For AlCu2Pt (C2/m), I need the strain along [100] under uniaxial stress that brings the volume per atom to 13.509 Å³, within 0.007 Å³. The runs use PBE in GPAW 26.7.0. The available settings are -2, -1, 0, +1 and +2 %, and nothing in between.

I start at 0 %. It gives 13.578 Å³. Current result: too high. Because stretching a crystal usually gives it more volume, the next setting is -1 %. It gives 13.545 Å³. Drawing a straight line through the last two results, I expect the target at about -2.1 %. At -2 %, the nearest setting, the result is 13.505 Å³. That is within the tolerance, so I stop here.

Below are all runs, in the order in which I ran them.

```
strain (%)	volume per atom (Å³)
0	13.578
-1	13.545
-2	13.505
```